Screening crystals of four elements for a prescribed minimum direct gap

Among 13 crystals of four elements, we look for one with a minimum direct gap of 0.654 eV within 0.100 eV. The minimum direct gap is calculated for one candidate at a time with revPBE+D3(BJ) in Quantum ESPRESSO 7.5. The structures were not relaxed with the method used here but with PBE. The mean atomic mass is available for all candidates and appears in the following table.

```json
[
  {"candidate": "K2MgSnO4 (F-43m)", "mean atomic mass (u)": 36},
  {"candidate": "Mg2Zn2HgTe5 (R3m)", "mean atomic mass (u)": 102},
  {"candidate": "AlGa6As5P2 (Cm)", "mean atomic mass (u)": 63},
  {"candidate": "AlGa3Cu4O8 (P-3m1)", "mean atomic mass (u)": 39},
  {"candidate": "MgZn2CdS4 (Pm)", "mean atomic mass (u)": 49},
  {"candidate": "NaBiSeS (R3m)", "mean atomic mass (u)": 86},
  {"candidate": "AlGa2In2N5 (C222_1)", "mean atomic mass (u)": 47},
  {"candidate": "GaBSbAs (R3m)", "mean atomic mass (u)": 69},
  {"candidate": "AlInCdO4 (R3m)", "mean atomic mass (u)": 45},
  {"candidate": "NaAsSeS (R3m)", "mean atomic mass (u)": 52},
  {"candidate": "KNaZn2F6 (Fm-3m)", "mean atomic mass (u)": 31},
  {"candidate": "CaGa2Si2O8 (P-3c1)", "mean atomic mass (u)": 28},
  {"candidate": "NaPSeS (R3m)", "mean atomic mass (u)": 41}
]
```

For crystals of four elements, earlier results link the mean atomic mass to the minimum direct gap. Those with a higher mean atomic mass mostly have a smaller minimum direct gap. The search makes use of this trend. Starting with NaBiSeS, the result is 1.544 eV. The value lies above the target. The next choice is Mg2Zn2HgTe5, with a higher mean atomic mass of 102 u. It gives 0.581 eV. The target is met by Mg2Zn2HgTe5, at 0.581 eV. In total, two runs were made.